This entry records a search over pressure for BaSrFeBiO6 (F-43m). The target is a change in volume per atom of -1.79 %, within 0.20 %, and each run is a SevenNet-0 calculation in SevenNet. The available runs cover 2, 4, 6 and 8 GPa and nothing in between.

I start at 4 GPa and get -3.21 %. Since the result is too low and one point gives no direction, I add a run at 2 GPa. It gives -1.68 %. That is within the tolerance, so I ended the search here after two runs.